## Selection of a crystal by minimum optical phonon frequency from crystals that contain indium

Among 13 crystals that contain indium, the search looks for a minimum optical phonon frequency of 88.01 cm⁻¹, allowing 4.00 cm⁻¹. Each candidate is calculated separately with PET-MAD-S 1.6+D3(BJ) in UPET.

The table lists the bulk modulus of every candidate, taken from earlier calculations.

```
candidate         bulk modulus (GPa)
ScAl2InN4 (R-3m)                 232
In6As5P (P3m1)                    60
Y2ScInN4 (C2/m)                  174
In4SeS3 (P3m1)                    32
In2TeSe (R3m)                     27
In4TeSeS2 (Cm)                    26
Y2Sc2GaInN6 (C2)                 163
GaInSe2 (P6_3mc)                  30
Y2Sc2InN5 (C2/m)                 167
ScAlInN3 (Cm)                    158
In8As5P3 (R3m)                    61
Al2Ga2InN5 (Cm)                  190
InTe (P-6m2)                      26
```

Earlier results for crystals that contain indium show that those with a higher bulk modulus mostly have a higher minimum optical phonon frequency. This guides the choice of candidates.

1. Run 1: Y2Sc2InN5, with a minimum optical phonon frequency of 102.64 cm⁻¹.
2. Since the value is above the target, the search moves to a lower bulk modulus. ScAlInN3, at 158 GPa, yields 40.18 cm⁻¹.
3. Too low. A crystal with a higher bulk modulus is chosen, Y2Sc2GaInN6 (163 GPa), and gives 89.54 cm⁻¹.

The search ends with this crystal.